Selecting among crystals of space group Cm by effective electron mass

The question is which of 12 crystals of space group Cm has an effective electron mass of 1.554 mₑ, within 0.020 mₑ. The effective electron mass is calculated with LDA in SIESTA, for one candidate at a time. These calculations start from structures relaxed with PBE. For each candidate, the band gap is already known from earlier calculations. The following table gives these values.

```
candidate   band gap (eV)
Mg2Cd3Te4S          0.990
YSc2Al3N6           0.904
MgHfO3              3.489
AlGa7As5P3          0.668
Sc2AlGaN4           0.897
YAlIn2N4            0.689
YSc2AlN4            0.319
ScAlIn2N4           1.219
YScAl4N6            1.240
ScGa2InO6           1.755
AlGaSbAs            0.297
MgZnCd2Te4          0.868
```

Earlier results for crystals of space group Cm show that those with a larger band gap mostly have a larger effective electron mass. This guides the choice. YAlIn2N4 is the first candidate. Its effective electron mass is 0.144 mₑ. The value is too low. So the search moves to a larger band gap. The next candidate is MgHfO3 (3.489 eV), which gives 1.561 mₑ. This crystal is the one sought. The search took two runs.